Goal: the biaxial strain in the (001) plane where Ba2YNbO6 (Fm-3m)'s mean nearest-neighbour distance comes to 2.2129 Å, within 0.0006 Å. Calculations are done with PET-OMAD-S in UPET. The choice of setting is limited to 0, +0.8, +1.6 and +2.4 %.

First run: 0 %. Result: 2.2111 Å. The result is too low. Recall that stretching a crystal usually moves its atoms apart. We therefore try +0.8 % and get 2.2143 Å. No setting meets the target. The settings 0 % and +0.8 % are neighbours, and 2.2129 Å lies between their results. Neither is close enough. The nearest is +0.8 %, which gives 2.2143 Å. Linear interpolation puts the target at about +0.45 %.